Goal: find the biaxial strain in the (11-20) plane at which Co3PtSi3Ge (R3) has a density of 8.858 g/cm³, give or take 0.010 g/cm³. Method: PBE in VASP 6.6.1. The runs are limited to the following settings: -0.75, 0, +0.75 and +1.5 %.

At 0 % the result is 8.998 g/cm³.

Stretching a crystal usually lowers its density. Given that the value is too high, +1.5 % is the sensible next setting, and it gives 8.858 g/cm³. Close enough to the target of 8.858 g/cm³. Done after two runs.